There are 14 crystals of three elements to choose from. We look for one with an elastic constant C44 of 76.47 GPa, within 5.00 GPa, calculating one candidate at a time with PET-MAD-S 1.6 in UPET.

The table below lists the volume per atom of each candidate, as known from earlier calculations.

| candidate | structure | volume per atom (Å³) |
|---|---|---|
| Pt5SnPb | P4/mmm | 18.16 |
| Ca3AsBr3 | Pm-3m | 29.71 |
| CsRbCl2 | R-3m | 39.30 |
| Al5Sb3P2 | R3m | 25.73 |
| Ta4SiC3 | P6_3/mmc | 12.31 |
| ZrGeO4 | I4_1/a | 10.46 |
| GeSnPb2 | R3m | 35.44 |
| Hg2AsI | R3m | 34.29 |
| LiPbP | P4_2/mmc | 26.17 |
| ScH2F | P4/mmm | 15.26 |
| LiNbP2 | R-3m | 17.03 |
| TaNbSi2 | R-3m | 16.73 |
| AuSn2Bi | P-3m1 | 27.48 |
| Zn3CdSe4 | P-43m | 24.17 |

Among crystals of three elements, a larger volume per atom has in earlier results mostly gone together with a lower elastic constant C44. The search draws on this tendency.

We begin with Al5Sb3P2, which gives 29.92 GPa. This is too low, so a crystal with a smaller volume per atom comes next. It is LiNbP2, with a volume per atom of 17.03 Å³, and it gives 31.10 GPa. Since the value is too low, the next candidate should have a smaller volume per atom. For ZrGeO4 (10.46 Å³), the result is 77.04 GPa. This lies within the tolerance. This crystal is the one that was sought.